The question is which isotropic strain gives Ru (hcp) an energy above the undeformed crystal of 29 meV/atom, with a tolerance of 6 meV/atom. r2SCAN calculations in the unnamed code settle it. Runs are restricted to -3, -2.5, -2, -1.5, -1 and −0.5 %, and the search is confined to these settings.

Starting at −1 %, the result is 13 meV/atom.

It is known that the energy rises as the crystal is deformed further. Because the current value is too low, the next run used −2 % and obtained 55 meV/atom.

With the target between the results at −2 % and −1 %, the run at −1.5 % follows and gives 31 meV/atom.

This is within the tolerance. The search is complete after three runs.